Finding the share of Ga replaced by B that gives GaN (zinc blende) the wanted lattice parameter a

We want to find the share of Ga replaced by B that brings the lattice parameter a of GaN (zinc blende) to 4.496 Å, within 0.040 Å. The lattice parameter a is calculated with PBEsol+D3, using SIESTA. The available settings are limited to 0, 25, 75 and 100 %, and no runs are possible between or beyond them.

The search begins at 75 %. The result is 3.852 Å. That is below the target, but one point does not tell which way to go. A run at 100 % gives 3.614 Å. From the last two runs, a linear estimate places the target near 7 %. The run at 0 %, the nearest available setting, gives 4.494 Å. That is within the accepted range of the target, so the search finishes here.